Calculations with PET-OMat-S in UPET 0.3.1 are used to determine the share of Ge replaced by Si at which the formation energy of VMoGe4 (Cmme) equals -0.40 eV/atom, within 0.02 eV/atom. Calculations can be carried out at the following settings only: 0, 25, 50, 87.5 and 100 %.

A first run is made at 0 %, and a value of -0.13 eV/atom is obtained.

The first run was made at the extreme setting, and the value obtained is too high. Only settings on one side remain, so 50 % is taken next. It gives -0.26 eV/atom.

The change was in the right direction but too small. A run at 87.5 %, further along, yields -0.40 eV/atom.

The required value, -0.40 eV/atom, is reproduced within the tolerance, and the search is concluded.